**Finding the strain along [010] under uniaxial stress that gives MgMnF4 (Cmmm) a chosen volume per atom**

The strain along [010] under uniaxial stress is adjusted until the volume per atom of MgMnF4 (Cmmm) lies within 0.010 Å³ of 13.015 Å³. Each run uses RPBE as implemented in SIESTA. The calculations are available only at the following settings: 0, +1, +2 and +3 %.

Starting at 0 %, the calculation returns 12.924 Å³. The last result was too low. The correction follows from the fact that stretching a crystal usually gives it more volume. The next run was made at +2 %. This gave 13.099 Å³. Following a straight line through the two latest results, the target should lie near +1.0 %. The run is made at +1 % and yields 13.012 Å³. This value is within the tolerance. The search ends after three runs.